Which strain along [001] under uniaxial stress gives MnFe2 (C2/m) a uniaxial stress of -9.30 GPa, within 0.90 GPa? Runs with PBEsol in VASP 6.6.1 are used to find it. Runs are available only at -2.4, -1.2, +1.2 and +2.4 %.

The first run, at -1.2 %, gives -4.55 GPa. The last result was too high. The next setting was chosen on the side indicated by a known effect. That effect is that more stretching needs more tensile stress. With -2.4 %, the value is -9.76 GPa.

The target of -9.30 GPa is reached within the tolerance. The search ends here after two runs. By interpolation, the setting for exactly -9.30 GPa is about -2.29 %.